# Finding a crystal with a chosen effective electron mass among crystals of space group Pm

The question: which of 10 crystals of space group Pm has an effective electron mass of 0.17 mₑ, within 0.01 mₑ? The effective electron mass is calculated with mBJ in VASP, one candidate at a time. The geometries come from an earlier relaxation with PBE.

The following table lists the band gap of the candidates. All values come from earlier calculations.

| candidate | band gap (eV) |
|---|---|
| YAl2InN4 | 2.2 |
| Mg3Zn4CdSe8 | 2.8 |
| Mg3Zn4CdTe8 | 2.3 |
| Cd5HgTe3S3 | 1.1 |
| ZnCd2HgTe2Se2 | 1.1 |
| ScAlGa2N4 | 3.6 |
| YGa2BN4 | 2.1 |
| YAlGa2N4 | 2.5 |
| Mg3Zn4CdS8 | 3.7 |
| Mg3Zn4CdO8 | 3.0 |

We know something from earlier results. In crystals of space group Pm, the effective electron mass is mostly larger when the band gap is larger. The search uses this.

We calculate YAl2InN4 first. Its effective electron mass is 0.29 mₑ. The result is too high. Cd5HgTe3S3 has a smaller band gap, namely 1.1 eV. It comes out at 0.17 mₑ. This is the crystal we were looking for. Its result matches the target, 0.17 mₑ.